The aim is to find which of 16 crystals that contain scandium has a density of states near the Fermi level of 0.83 states/eV per atom, within 0.03 states/eV per atom. The density of states near the Fermi level is calculated for one candidate at a time with optB88-vdW in SIESTA 5.4.2. The structures used here had been relaxed previously with a separate method, PBE. The mean atomic mass of each candidate is already known and is listed below.

```
candidate	mean atomic mass (u)
ScZr3N (Cmcm)	66.53
Sc2CoMoO6 (C2/m)	34.08
ScTaB4 (Pmmm)	44.86
Sc2Al3Fe (R-3m)	37.78
LiScMn2O4 (P4/mmm)	28.22
ScVB4 (Pmmm)	23.19
ScCrB4 (Pmmm)	23.37
LiScFe2O4 (P4/mmm)	28.45
LiScCu2O4 (P4/mmm)	30.37
Y4MgScFe2 (R-3m)	67.07
ScCd3 (P6_3/mmc)	95.55
Y4MgScRh2 (R-3m)	78.84
Sc2CoRuO6 (C2/m)	34.59
Y4MgScOs2 (R-3m)	100.67
ScNbB4 (Pmmm)	30.18
ScPd5 (F-43m)	96.18
```

Among crystals that contain scandium, earlier calculations indicate that those with a higher mean atomic mass generally also have a higher density of states near the Fermi level, and the selection was made on this basis.

The search begins with ScCd3, which gives 0.64 states/eV per atom.

The value falls short of the target. The next candidate therefore has a higher mean atomic mass: Y4MgScOs2, at 100.67 u, which gives 0.83 states/eV per atom.

Its value lies within the tolerance, and it is thus the crystal sought.